Which of 12 crystals that contain niobium has a shear modulus of 98.7 GPa, within 4.0 GPa? The shear modulus is calculated with PET-OMAD-S in UPET 0.3.1, one candidate at a time. Earlier calculations give the following formation energies for the candidates.

| candidate | structure | formation energy (eV/atom) |
|---|---|---|
| TaNbC2 | P-4m2 | −0.01 |
| TaNb2VC4 | I-4m2 | −0.58 |
| TaNb2V2N5 | R3m | −1.16 |
| TaNb2MoC2 | P3m1 | −0.48 |
| NbWAsP3 | Cm | −0.56 |
| Nb4CN3 | R-3m | −1.08 |
| ZrHfNb2W2 | Pmma | −0.03 |
| TaNbN2 | P321 | −1.31 |
| NbAuN2 | R-3m | −0.45 |
| HfNb2C3 | C2/m | −0.79 |
| HfNb3N4 | P-6m2 | −1.47 |
| HfNb3N4 | Pm-3m | −1.37 |

Earlier results for crystals that contain niobium show that those with a higher formation energy mostly have a lower shear modulus. This guides the choice of candidates.

We start with Nb4CN3 and obtain 137.4 GPa.

Too high, so next comes a crystal with a higher formation energy: TaNb2VC4, at −0.58 eV/atom. It gives 150.2 GPa.

TaNb2VC4 gives a result further from the target than its formation energy would suggest. The formation energy is not all that counts, and the search goes on. Since that is too high, TaNbC2, with a higher formation energy of −0.01 eV/atom, is next. Result: 63.8 GPa.

The value falls short of the target, so the next candidate has a lower formation energy. TaNb2MoC2, at −0.48 eV/atom, gives 81.6 GPa.

Since that is too low, NbWAsP3, with a lower formation energy of −0.56 eV/atom, is next. Result: 99.0 GPa.

It meets the target 98.7 GPa, and the search ends with this crystal.